Sought is a crystal among 12 crystals of space group R3 whose minimum direct gap is 3.52 eV (within 0.20 eV). Candidates are calculated one after the other with r2SCAN, using GPAW 26.7.0. The crystal structures had been relaxed with PBEsol before these calculations.

Known values of mean atomic mass for all candidates are given in the following table.

```
candidate   mean atomic mass (u)
MgZnSi2O6                   24.2
MgTiSb2S6                   50.8
MgZnSn2O6                   42.3
HfZn2SnO6                   52.4
LuAl2GaO6                   39.5
ScAl2GaO6                   26.5
ScAl5N6                     22.0
AlGa2InO6                   37.7
AlGa5As4P2                  61.4
Nb2PbO6                     54.3
ScAlIn2O6                   39.8
Li7VO6                      14.0
```

The candidates were chosen with the help of a trend seen in earlier results for crystals of space group R3: where the mean atomic mass is higher, the minimum direct gap is mostly smaller. MgTiSb2S6 is calculated first, and its minimum direct gap comes out as 0.98 eV. With the result below the target, MgZnSi2O6 is calculated next, as its mean atomic mass of 24.2 u is lower. This yields 5.56 eV. Fitting a straight line to the last two results gives a mean atomic mass of about 36.0 u. So AlGa2InO6 is next, at 37.7 u. Its result is 3.55 eV. Since the result lies within the tolerance of the target, the search among the crystals is ended here, after three runs.